The uniaxial stress of Li5AgSO2 (P4/mmm) is to be brought to 0.637 GPa, within 0.100 GPa. The required strain along [100] under uniaxial stress is found by runs with PBEsol, done in VASP 6.6.1. Runs are possible only at -1.5, -0.75, +0.75 and +1.5 %.

The starting point is +1.5 %. There, 1.280 GPa is found. The present value is too high. The side to search is set by a known relation: more stretching needs more tensile stress. Accordingly −0.75 % is used. It yields −0.702 GPa. From a linear estimate, the target is expected near +0.77 %. So +0.75 % is used, as the closest setting. The result is 0.659 GPa. The result is close enough to 0.637 GPa, and the search is complete.

The runs are collected in the table below. They are given in the order in which they were carried out.

```
strain (%)  uniaxial stress (GPa)
1.5                         1.280
−0.75                      −0.702
0.75                        0.659
```